# Finding the biaxial strain in the (0001) plane that gives a target strain normal to the plane for InAg3Au (R3m)

The aim is the biaxial strain in the (0001) plane at which InAg3Au (R3m) has a strain normal to the plane of 1.7 % (tolerance 0.3 %). Runs were done with PET-OMAD-S in UPET 0.3.1. Only -3, -1.5, +1.5 and +3 % can be run, and nothing in between.

A first run at +3 % yields -3.0 %. The last value is too low, and a crystal that is stretched in a plane usually gets thinner across it. The next setting is therefore +1.5 %, with a result of -1.4 %. From a linear estimate the target lies at about -1.4 %, so next is -1.5 %, the closest available. It gives 1.8 %. The target was 1.7 %, and this result is within the tolerance, which ends the search.

The table below lists every run from this procedure in the order it was carried out.

```
strain (%)	normal strain (%)
3	-3.0
1.5	-1.4
-1.5	1.8
```